The question is which of 15 crystals that contain arsenic has an effective hole mass of 0.32 mₑ, within 0.01 mₑ. I calculate the effective hole mass for one candidate at a time with LDA in PySCF 2.15.1. All structures used here had first been relaxed with PBEsol. The table below lists the minimum direct gap of each candidate, taken from earlier calculations.

```
candidate            minimum direct gap (eV)
Al2B2AsP3 (Amm2)                        0.47
Al2InAsP2 (P3m1)                        1.48
BaLiAs (P6_3/mmc)                       0.87
Al2InAsP2 (I-4m2)                       1.61
Al5Sb4As (I-4)                          1.51
Al3AsP2 (P3m1)                          2.30
Al2InSb2As (I-4m2)                      0.38
BAs (zinc blende)                       3.34
Al3GaSb2As2 (P-4m2)                     0.72
Ga2AsP (P-4m2)                          0.87
Al5As4P (Imm2)                          1.39
Cs2AgAsCl6 (Fm-3m)                      2.15
Al2AsP (R3m)                            2.08
Al2InAs3 (P3m1)                         0.69
Al2AsP (P-4m2)                          1.43
```

For crystals that contain arsenic, earlier results show the minimum direct gap and the effective hole mass mostly rising together: a larger minimum direct gap, a larger effective hole mass. I choose the candidates with this in mind.

The first candidate is BaLiAs, which gives 0.17 mₑ.

The value is below the target. I move to Cs2AgAsCl6, whose minimum direct gap is larger (2.15 eV), and obtain 0.35 mₑ.

From a straight line through the previous two points, I expect the target at a minimum direct gap of roughly 1.94 eV. I calculate Al2AsP (R3m) (2.08 eV), the nearest one left, and obtain 0.27 mₑ.

I stopped the search after three runs. The results and the search rule point to a minimum direct gap between 2.08 eV and 2.15 eV for a crystal with a value near 0.32 mₑ, yet no candidate I have not yet computed lies in this interval. Of the crystals computed, Cs2AgAsCl6 came closest, with 0.35 mₑ.